Pressure as a control on the Drude plasma energy of Nb (bcc)

We ask at which pressure the Drude plasma energy of Nb (bcc) reaches 9.141 eV, within 0.030 eV, and answer this with calculations using PBE in VASP. Runs are available at 0, 3, 6 and 12 GPa and at no other settings.

We begin at 6 GPa and obtain 9.280 eV.
The value lies above the target. One run alone does not reveal the direction, so we try 0 GPa next and obtain 8.993 eV.
Drawing a straight line through the two latest results puts the target near 3.1 GPa. At 3 GPa, the closest setting on offer, the result is 9.141 eV.
With this result inside the tolerance, the search concludes.